We want the biaxial strain in the (110) plane that brings the band gap of MgO (rock salt) to 4.622 eV, with a tolerance of 0.040 eV. To find it, we run calculations with PBEsol in VASP at several settings. Only the settings 0, +1.2, +2.4 and +3.6 % are open to us, so we work with these.

The first run, at +1.2 %, gives 4.406 eV. We are below the target and need a second point to find the direction. At 0 %, the result is 4.650 eV. The result falls within the tolerance, so the search is finished after two runs. For the record, interpolation between the runs puts exactly 4.622 eV at roughly +0.14 %.